Which of these 9 crystals that contain titanium has a product of resistivity and mean free path of 6.437 ×10⁻¹⁶ Ω m², within 0.300 ×10⁻¹⁶ Ω m²? I calculate the product of resistivity and mean free path one candidate at a time, with r2SCAN in the unnamed code.

Each candidate's Fermi velocity, taken from earlier calculations, is shown below.

```
candidate  structure  mean Fermi velocity (×10⁵ m/s)
Ti2Mo         I4/mmm                             2.8
TiN         P6_3/mmc                             4.9
TiPd2Sn      Heusler                             3.7
TiN        NiAs type                             4.5
ZrTi2C          Cmmm                             3.0
TiPd2           Immm                             4.1
TiW3           Fm-3m                             5.9
ZrTi2O          Cmmm                             3.1
TiN        rock salt                             7.3
```

Earlier results for crystals that contain titanium show that those with a higher Fermi velocity mostly have a smaller product of resistivity and mean free path. I use this to choose candidates.

TiPd2Sn comes first. It gives 14.015 ×10⁻¹⁶ Ω m².

The result is above the target, so the next pick has a higher Fermi velocity. That is TiN (rock salt), with 7.3 ×10⁵ m/s, and it gives 6.006 ×10⁻¹⁶ Ω m².

That is below the target. Next is TiW3, with a lower Fermi velocity of 5.9 ×10⁵ m/s. Result: 6.338 ×10⁻¹⁶ Ω m².

That is the crystal sought. I needed three runs to find it.